**Finding the strain along [001] under uniaxial stress that gives SnS2 (I-42d) a desired volume per atom**

Calculations with r2SCAN in GPAW 26.7.0 are used to determine the strain along [001] under uniaxial stress at which SnS2 (I-42d) reaches a volume per atom of 28.694 Å³, allowing a deviation of 0.010 Å³. Calculations are available only at -2.4, -1.6, -0.8 and 0 %, so the answer can be given only in terms of these settings.

A first calculation at 0 % gives a value of 28.607 Å³. With the first run at one end of the range producing a value that was too low, only settings lying on one side were left to examine. Of these, −0.8 % came next, and the result was 28.698 Å³. This lies within the tolerance of the target, and the search therefore ends here.